## Thickness of a film with (001) faces as a control on the work function of Au (fcc)

For Au (fcc), the question is which thickness of a film with (001) faces yields a work function of 5.165 eV within 0.020 eV. Calculations with PBE, carried out in Quantum ESPRESSO 7.5, provide the answer. No settings other than 4.2, 6.2, 8.3 and 10.4 Å were considered in the runs.

The first run, at 10.4 Å, gives 5.064 eV. A value that is too low at the very end of the range leaves only one direction open. The search accordingly moves to 8.3 Å, where the result is 5.074 eV. The direction was correct, though the step was not large enough. At 6.2 Å, further on, the value is 5.157 eV. That result is close enough to the target, so no further runs are needed. In total the search took three runs.

The runs discussed so far are gathered below, arranged in the sequence in which they were performed.

| thickness (Å) | work function (eV) |
|---|---|
| 10.4 | 5.064 |
| 8.3 | 5.074 |
| 6.2 | 5.157 |